### Matching a target mean nearest-neighbour distance within crystals that contain zirconium

We calculate the mean nearest-neighbour distance of 12 crystals that contain zirconium one by one with SevenNet-l3i5 in SevenNet until one reaches 2.63 Å within 0.03 Å. We already know the mean atomic mass of all candidates, as the following table shows.

```
candidate  structure  mean atomic mass (u)
LiScZr2O6      I-42m                 33.03
Zr2HfVN2        Amm2                 73.32
ZrMnO3           R-3                 38.83
ZrHfSi2O8       Pmm2                 37.82
Ca2ZrSnO6       Amm2                 38.61
Ba2ZrMnO6     P4/mmm                 51.68
ZrTaCN           R3m                 74.55
ZrTe         WC type                109.41
ZrHfNb2O8       P422                 48.63
ZrSiO4         I-4m2                 30.55
ZrNbC           P3m1                 65.38
ZrWO5           I4mm                 50.72
```

The search relies on earlier results for crystals that contain zirconium, in which a higher mean atomic mass mostly comes with a larger mean nearest-neighbour distance.

First we calculate ZrSiO4 and obtain 1.85 Å. The result is too low, so we move to a crystal with a higher mean atomic mass: Zr2HfVN2, with 73.32 u. It gives 2.12 Å. We are below the target and move to a higher mean atomic mass: ZrTe, at 109.41 u, yields 2.94 Å. We are above the target and move to a lower mean atomic mass: ZrTaCN, at 74.55 u, yields 2.24 Å. With four runs complete, we find no crystal that meets the goal of 2.63 Å. The data and the guiding rule call for a mean atomic mass from 74.55 u to 109.41 u, and no untried candidate lies in that window. The closest we get is 2.94 Å, for ZrTe.